## Locating the biaxial strain in the (0001) plane at which ZnGeN2 (R3m) attains a prescribed maximum zone-centre phonon frequency without LO shift

This section follows a search for the biaxial strain in the (0001) plane that gives ZnGeN2 (R3m) a maximum zone-centre phonon frequency without LO shift of 805.64 cm⁻¹, within 1.00 cm⁻¹, the maximum zone-centre phonon frequency without LO shift being calculated with PET-MAD-S 1.6 in UPET. At our disposal are runs at the settings -1.6, -0.8, 0, +0.8 and +1.6 % and at no others, and it is within this set that the answer has to be found.

A first calculation at 0 % yields 799.65 cm⁻¹. The value is below the target, and a single run leaves open which way to go. A further run is therefore made at −0.8 %, with the result 805.41 cm⁻¹. This meets the target 805.64 cm⁻¹ within the tolerance, which concludes the search after two runs.